We looked for the biaxial strain in the (100) plane that brings the mean nearest-neighbour distance of Ti2NbCN2 (Amm2) to 2.1451 Å, with a tolerance of 0.0020 Å, using r2SCAN in VASP. The calculations could be done at -1, -0.5, 0, +0.5 and +1 % only.

The run at 0 % comes out at 2.1362 Å. Since stretching a crystal usually moves its atoms apart and our value was too low, it made sense to try +0.5 % next. That run gave 2.1443 Å. This is close enough to 2.1451 Å, and we are done after two runs.